Finding the right biaxial strain in the (001) plane for a chosen minimum direct gap in GaSb (zinc blende)

The aim here is to find the biaxial strain in the (001) plane at which GaSb (zinc blende) has a minimum direct gap of 0.626 eV, give or take 0.020 eV, using calculations with HSE06 in VASP 6.6.1. The calculations can only be run at a fixed set of settings, however: -2, -1, 0, +1 and +2 %.

Starting at 0 %, we obtain 0.801 eV.

This is above the target, but one run alone cannot say in which direction to move. A second run at +1 % gives 0.632 eV.

This falls within the tolerance of the target, and the search ends after two runs.